Goal: a density of 19.640 g/cm³, to within 0.500 g/cm³. The candidates are 11 crystals of the CsCl type. rSCAN calculations in GPAW are run for one at a time.

Known beforehand is the mean atomic mass of each candidate:

```
candidate  mean atomic mass (u)
CoSi                         44
YCu                          76
HfOs                        184
NiO                          37
CdAg                        110
VMo                          73
LaZn                        102
ZrOs                        141
ZnO                          41
GaPd                         88
AuPt                        196
```

The choice is guided by earlier results. In crystals of the CsCl type, a higher mean atomic mass mostly comes with a higher density.

The search begins with ZrOs. It gives 13.383 g/cm³. Too low. We move to a higher mean atomic mass and pick AuPt (196 u). The result is 19.639 g/cm³. That is close enough to 19.640 g/cm³. The search ends after two runs.